The strain along [001] under uniaxial stress at which Ba2CaReS6 (I4/m) reaches a target mean nearest-neighbour distance

At which strain along [001] under uniaxial stress does the mean nearest-neighbour distance of Ba2CaReS6 (I4/m) come to 2.5363 Å, within 0.0005 Å? Calculations with PET-OMAD-S, run in UPET, are used to find out. The settings open to calculation are limited to -3, -2, -1 and 0 %.

A first run at 0 % yields 2.5388 Å. At this stage the result is too high. It is known that stretching a crystal usually moves its atoms apart, so the search moved to −2 %, which gave 2.5360 Å. The result is within the tolerance, and no further runs are needed.